I looked for the pressure that gives ScAs (rock salt) a density of 5.279 g/cm³, allowing 0.030 g/cm³ either way. The calculations use r2SCAN in VASP. The available runs cover 0, 5, 10 and 15 GPa and nothing in between.

My first calculation is at 0 GPa. It gives 4.835 g/cm³. At this point the value was too low, and it is known that pressure raises the density. Following that, I tried 10 GPa, which gave 5.297 g/cm³. This result meets the target within the tolerance, and two runs were enough.